### Search over biaxial strain in the (001) plane for a chosen volume per atom of NiF2 (rutile)

For NiF2 (rutile), the biaxial strain in the (001) plane that gives a volume per atom of 11.21 Å³, within 0.02 Å³, is sought with MACE-MPA-0 calculations in MACE. Only the settings -1.6, -0.8, 0, +0.8 and +1.6 % are available for runs.

At 0 %, the result is 11.33 Å³.

Because stretching a crystal usually gives it more volume, a value that is too high points to -0.8 %. That setting gives 11.21 Å³. That is close enough to 11.21 Å³, within tolerance, so no further run is made.